The Debye temperature of ScN (rock salt) depends on the share of Sc replaced by Al. We look for the share of Sc replaced by Al at which it equals 1092 K, within 20 K. All runs use PET-OMAD-S+D3(BJ) in UPET 0.3.1. The allowed settings are 0, 25, 50, 75 and 100 %, and no others.

We begin at 0 %. The result is 922 K. A first result below the target at the outermost setting leaves only one direction open. The search therefore turns to 50 % and finds 1031 K.

From the last two points, a straight line predicts the target at roughly 78 %. We choose 75 %, which is closest. The result is 1092 K. This lies within the tolerance, so we are done.

All runs from this exercise are collected in the following table. The order is the order of calculation.

| share replaced (%) | elastic Debye temperature (K) |
|---|---|
| 0 | 922 |
| 50 | 1031 |
| 75 | 1092 |